The task is to find, among 12 crystals of space group I-42d, one whose density is 3.194 g/cm³ to within 0.100 g/cm³. Each candidate is calculated in turn with r2SCAN in GPAW 26.7.0.

The mean atomic mass is already known for every candidate, as listed below.

```
candidate,mean atomic mass (u)
ZnSnSb2,106.90
AgGaS2,60.43
MgSnAs2,73.21
LiGaTe2,82.97
Ga2GeS,61.03
MgGeAs2,61.69
SnO2,50.24
CdGeN2,53.26
GeS2,45.58
ZnPbP2,83.63
SiGe2Sn,73.01
ZnSiP2,38.85
```

We can be guided by a trend seen before in crystals of space group I-42d: those with a higher mean atomic mass mostly have a higher density. Starting with ZnSnSb2, we find a density of 5.673 g/cm³. Too high. We therefore choose MgGeAs2, whose mean atomic mass is lower (61.69 u), and find 4.152 g/cm³. Since the value is too high, we look for a lower mean atomic mass. GeS2, at 45.58 u, gives 3.134 g/cm³. This is the crystal we were looking for, so the search ends after three runs.